Of 9 point defects in crystals that contain aluminium, the aim was to identify one with a substitution energy of 1.719 eV, to within 0.080 eV. The substitution energy was obtained with LDA in VASP, candidate by candidate. Earlier calculations had provided the change in volume per atom for every candidate. These values are given in the following table.

| candidate | crystal structure | defect | change in volume (%) |
|---|---|---|---|
| AlInSbAs | P3m1 | Sn-doped, cell of 36 atoms | -0.404 |
| AlGa5AsP5 | Pm | Zn-doped, cell of 24 atoms | -0.398 |
| AlCu6Ir | R-3m | Cd-doped, cell of 32 atoms | 1.303 |
| Al2AsP | P3m1 | Cd-doped, cell of 36 atoms | 0.818 |
| Al4Ga2As5P | P3m1 | Ge-doped, cell of 36 atoms | 0.159 |
| Al10WMo | P312 | Pb-doped, cell of 36 atoms | 2.048 |
| CsAlO2 | Fd-3m | Ge-doped, cell of 32 atoms | 2.544 |
| Mg2AlGa3O8 | Imm2 | Ge-doped, cell of 28 atoms | 1.633 |
| TiNbAl2Ru4 | P4/mmm | Si-doped, cell of 32 atoms | -0.447 |

For point defects in crystals that contain aluminium, a larger change in volume per atom had mostly coincided with a higher substitution energy in earlier results, so candidates were selected with this in mind. The calculation for Ge-doped CsAlO2, the first candidate, gave 6.049 eV. The result was too high. A candidate with a smaller change in volume per atom was therefore chosen, Zn-doped AlGa5AsP5 at -0.398 %, and it gave 0.849 eV. Based on a linear estimate from the last two results, the target corresponded to a change in volume per atom of about 0.094 %. Next came Ge-doped Al4Ga2As5P, the nearest remaining candidate (0.159 %), which gave 1.766 eV. It was thus the crystal the search had aimed at, and no further candidates were examined.